Problem: at which biaxial strain in the plane normal to [001] does the band gap of ZnSiP2 (chalcopyrite) reach 1.02 eV, within 0.02 eV? I answer this with LDA calculations in the unnamed plane-wave code. The settings available to me are 0, +0.75, +1.5, +2.25 and +3 %, and nothing in between.

A first run at +3 % yields 0.79 eV. I began with the setting at the end of the range. The value there is too low, so the remaining candidates all lie on one side, and I continue with +1.5 %, which gives 0.94 eV. A linear estimate from the last two runs puts the target at about +0.70 %. I use the nearest setting, +0.75 %, and obtain 1.02 eV. With this I have met the target of 1.02 eV after three runs.